How to tune the density of InSbS4 (Cmmm) through the pressure

We look for the pressure at which InSbS4 (Cmmm) has a density of 4.57 g/cm³. A result within 0.02 g/cm³ of this counts as a match. All runs use PET-OMAD-S in UPET. To answer this, we work with a short list of settings: 0, 2, 4, 6 and 8 GPa. No other settings can be used for the runs.

To start, we run the calculation at 0 GPa. It gives 4.30 g/cm³. The value so far is too low. We know that pressure raises the density, so the next setting should lie on the side this points to. We try 4 GPa, which gives 4.57 g/cm³. Because this is within the tolerance, the search is finished after two runs.